Calculations with PET-OMat-S in UPET 0.3.1 are used to find at which biaxial strain in the (100) plane the volume per atom of Zr3Ti4N7 (Immm) comes to 10.362 Å³, within 0.020 Å³. Runs could be performed at -3, -2, -1 and 0 % and at no other settings.

At −1 %, the first run yields 10.646 Å³. The value so far was too high. Since stretching a crystal usually gives it more volume, the next run moved to −2 %, which gave 10.511 Å³. By a linear estimate from the last two runs, the target lies at about −3.1 %. At −3 %, the nearest setting available, the value is 10.376 Å³. That result is within the tolerance, and no further runs were needed.

For reference, the following table gathers every run described above in the sequence in which it was made.

| strain (%) | volume per atom (Å³) |
|---|---|
| −1 | 10.646 |
| −2 | 10.511 |
| −3 | 10.376 |